To find a crystal with a band gap of 1.98 eV (within 0.05 eV) among 15 crystals of four elements, I ran PBE+D3(BJ) calculations in Quantum ESPRESSO, one candidate after another. Bear in mind that the structures were relaxed with a different method, PBE, before these runs.

The table below lists each candidate together with its mean atomic mass, known beforehand.

```json
[
  {"candidate": "Cd3HgSe2S2 (Pmm2)", "mean atomic mass (u)": 95},
  {"candidate": "In4SbAsP2 (R3m)", "mean atomic mass (u)": 90},
  {"candidate": "Na6IClO2 (P4/mmm)", "mean atomic mass (u)": 33},
  {"candidate": "Cd4TeSeS2 (Pm)", "mean atomic mass (u)": 90},
  {"candidate": "RbBa2PCl2 (P-6m2)", "mean atomic mass (u)": 77},
  {"candidate": "K5AuCS (R3m)", "mean atomic mass (u)": 55},
  {"candidate": "AlGa2InSb4 (P-4m2)", "mean atomic mass (u)": 96},
  {"candidate": "Al4In3As3P4 (R3m)", "mean atomic mass (u)": 57},
  {"candidate": "Zn2Hg2SeS3 (P3m1)", "mean atomic mass (u)": 88},
  {"candidate": "Zn2Cd2SeS3 (P3m1)", "mean atomic mass (u)": 66},
  {"candidate": "AlInCu2O4 (Pnnm)", "mean atomic mass (u)": 42},
  {"candidate": "Ga6InSb4As3 (R3m)", "mean atomic mass (u)": 89},
  {"candidate": "InBSbP (R3m)", "mean atomic mass (u)": 70},
  {"candidate": "CdHg3SeS3 (Amm2)", "mean atomic mass (u)": 111},
  {"candidate": "Cs2CuAsBr6 (Fm-3m)", "mean atomic mass (u)": 88}
]
```

Past results for crystals of four elements show the mean atomic mass and band gap moving in opposite directions for the most part, with a higher mean atomic mass generally meaning a smaller band gap. That shaped the order of the search.

The first candidate was InBSbP, with a band gap of 0.49 eV. Since the result is below the target, I picked Na6IClO2, whose mean atomic mass is lower, at 33 u. It came out at 2.00 eV. This crystal fits the target, so no further candidates needed checking.